To establish the strain along [11-20] under uniaxial stress that gives Li2CuN (P3m1) a volume per atom of 11.42 Å³, within 0.02 Å³, a series of PBE calculations is run in SIESTA. Calculations are available only at 0, +1.5, +3 and +4.5 %.

Starting at 0 %, the calculation gives 11.31 Å³. The value obtained so far is too low. Since stretching a crystal usually gives it more volume, the next setting is +3 %, which gives 11.52 Å³. A linear estimate from the last two runs places the target at about +1.6 %. The run is made at +1.5 %, the nearest available setting, and gives 11.41 Å³. This satisfies the tolerance. The search therefore ends, having required three runs in total.